Target: a transverse strain of -0.6 % for Co3Ni4Cu (P4mm), within 0.1 %, reached by adjusting the strain along [100] under uniaxial stress. Each run is a PBE calculation in VASP 6.6.1. Only the settings -2, -1, +1 and +2 % can be used for runs.

First, -1 % is tried, giving 0.3 %. The value so far is too high. Since a crystal that is stretched in one direction usually shrinks across it, +2 % was run next. It gave -0.6 %. The target is met at +2 %, with -0.6 %, after two runs.